# Share of V replaced by Nb as a means to set the lattice parameter a of VB2 (P6/mmm)

This search seeks the share of V replaced by Nb at which the lattice parameter a of VB2 (P6/mmm) equals 3.025 Å within 0.005 Å, computed with PBEsol in GPAW. The accessible settings are restricted to 0, 33.3, 66.7 and 100 %.

A first calculation at 66.7 % yields 3.061 Å. The result lies above the target. To find the direction, we calculate at 33.3 % and obtain 3.026 Å. The result lies within tolerance, so the search stops after two runs.